Among 15 crystals that contain hafnium, I look for a minimum direct gap of 1.642 eV within 0.100 eV. Each candidate is calculated in turn with r2SCAN in VASP. For each candidate, earlier calculations provide the formation energy, which I list below.

```
candidate	formation energy (eV/atom)
NaScHfTiO6 (F-43m)	-3.0404
Hf2SiGeO8 (Imm2)	-3.0059
NaLiHf4Bi2O12 (Pm)	-2.9639
BaCaZrHfO6 (F-43m)	-3.6046
HfSnO4 (Cmmm)	-2.8929
BaHfSO2 (P4/mmm)	-3.0521
ZrHf2TiO8 (P2)	-3.7133
HfSi3Ge2N8 (Pm)	-0.9519
La2Hf2O7 (Fd-3m)	-3.9549
BaCaHf2O6 (I-42m)	-3.7013
HfSn3O8 (I-42m)	-2.2712
HfZnCu2Se4 (I-4)	-0.7567
BaSrHf2O6 (Fm-3m)	-3.7334
RbScHf2O6 (P4/mmm)	-3.3156
Sr2HfSnO6 (I4/m)	-3.1412
```

For crystals that contain hafnium, earlier results indicate that the minimum direct gap is mostly smaller where the formation energy is higher. This guides my choice.

I start with Hf2SiGeO8, whose minimum direct gap comes out as 3.156 eV. Since the value is too high, the next candidate should have a higher formation energy. I take HfSn3O8 (-2.2712 eV/atom), which yields 2.657 eV. A linear estimate from the last two points gives a formation energy of about -0.7768 eV/atom. I therefore calculate HfZnCu2Se4, with -0.7567 eV/atom the closest remaining, and get 1.607 eV. I therefore take this crystal as the one I was looking for, since its result meets the target within the tolerance. In total I made three runs.